Calculations with r2SCAN in VASP search 11 crystals that contain sulfur for a volume per atom of 16.2 Å³, within 0.4 Å³, one candidate at a time.

Each candidate's mean atomic mass is known in advance, as the following table shows.

```
candidate   structure  mean atomic mass (u)
ZrHfS4          P-4m2                  66.3
Cu3AsS4        Pmn2_1                  49.2
ZnNiS4         P2_1/c                  42.1
WS3            P6/mmm                  70.0
Sr2SnS4          Ama2                  60.3
Cd6Se5S          P3m1                  91.8
ZnCdSeS           R3m                  72.2
AlGaAg2S4      P222_1                  55.1
YInS2             R3m                  67.0
MgGeSnS3         P3m1                  52.0
ZnPb3Se2S2         Cm                 113.6
```

For crystals that contain sulfur, earlier results link a higher mean atomic mass to a larger volume per atom in most cases, and the search relies on this link. A calculation for Sr2SnS4, the first candidate, yields 27.3 Å³. Too high, so we pick a crystal with a lower mean atomic mass. The choice is ZnNiS4, at 42.1 u, which gives 16.1 Å³. This crystal fits the target of 16.2 Å³, and the search concludes after two runs in total.